The aim here is to find the biaxial strain in the (100) plane at which Ba2ZnN2 (I4/mmm) has a volume per atom of 20.962 Å³, within 0.040 Å³. The calculations use LDA in SIESTA 5.4.2. Runs exist for -3, -2, -1 and 0 % and for no other settings.

At 0 %, the first result is 21.194 Å³. So far the result is too high. We know that stretching a crystal usually gives it more volume, so the search moves to -2 %. That run gives 20.712 Å³. A straight line through the last two runs reaches the target at about -1.0 %. The nearest available setting is -1 %, which gives 20.953 Å³. That is within the tolerance, so the search stops here.

To keep track, the runs above are listed again in the table, in the same order in which they were made.

| strain (%) | volume per atom (Å³) |
|---|---|
| 0 | 21.194 |
| -2 | 20.712 |
| -1 | 20.953 |